## Searching among films with (11-20) faces for a crystal with a prescribed electron affinity

We search 11 films with (11-20) faces for a crystal with an electron affinity of 3.76 eV, accepting deviations up to 0.04 eV. Each candidate is calculated separately with optB86b-vdW in VASP. As a preliminary step, the crystal structures had been relaxed with PBEsol, and these structures were then used unchanged. The starting point is the band gap of the candidates, taken from earlier calculations and given in the following table.

```
candidate	crystal structure	film	band gap (eV)
Ba2SO(11-20)	R-3m	6.2 Å	1.5
TaAgO3(11-20)	R-3c	11.0 Å	1.9
Hg2Pb3Te5(11-20)	–	11 Å, Hg at the surface	0.2
ZnAlPS(11-20)	–	13 Å, P at the surface	1.8
Sn2SeS(11-20)	R-3m	8.3 Å	0.8
CdPbTe2(11-20)	R-3m	8.8 Å	0.5
HgCdTe2(11-20)	P3m1	4.6 Å	1.8
CdPbSeS(11-20)	R3m	8.2 Å	1.2
AlInAs2(11-20)	R3m	12.5 Å	1.0
VGaC2(11-20)	R3m	9.8 Å	0.6
MnTe(11-20)	wurtzite	4.4 Å	0.3
```

For films with (11-20) faces, earlier results indicate that a larger band gap mostly comes with a smaller electron affinity, so the next candidate is picked accordingly.

For AlInAs2(11-20), with which the search opens, the result is 4.20 eV.

Since the result lies above the target, we turn to a crystal with a larger band gap, namely Ba2SO(11-20) at 1.5 eV. It gives 2.26 eV.

The straight line through the last two results hits the target near 1.1 eV in band gap. Of the crystals left, CdPbSeS(11-20) is nearest, with 1.2 eV. It comes out at 3.78 eV.

This lies within the tolerance around the target of 3.76 eV, so this crystal is the one sought, found after three runs.